A wanted density of states near the Fermi level among crystals of space group P-3m1

The search covers 13 crystals of space group P-3m1 and looks for a density of states near the Fermi level of 0.122 states/eV per atom ± 0.030 states/eV per atom. Each candidate gets its own PBEsol calculation in GPAW 26.7.0. Each candidate already has a calculated volume per atom. The values are these:

| candidate | volume per atom (Å³) |
|---|---|
| ZnCd2TeSe2 | 22.3 |
| SrAl2Si2 | 22.2 |
| CaAl2Ge2 | 21.3 |
| AuSn2Bi | 26.9 |
| Ga3Pt2 | 16.4 |
| Ta2WC3 | 10.7 |
| VMoC2 | 9.7 |
| Ag3Sb | 19.1 |
| Mn2FeO3 | 10.1 |
| VFeAs2 | 14.3 |
| Zn2SnTe2Se | 23.4 |
| ZrTaAlC | 15.5 |
| CoRu | 12.1 |

In crystals of space group P-3m1, a larger volume per atom usually comes with a lower density of states near the Fermi level, according to earlier results. The search relies on this. For Ta2WC3, the first candidate, the calculation gives 0.369 states/eV per atom. The result exceeds the target. We move to a larger volume per atom and pick ZrTaAlC (15.5 Å³), which gives 0.329 states/eV per atom. Since the value is too high, we choose CaAl2Ge2, whose volume per atom is larger at 21.3 Å³. Its result is 0.124 states/eV per atom. This crystal meets the target of 0.122 states/eV per atom. The search ends after three runs.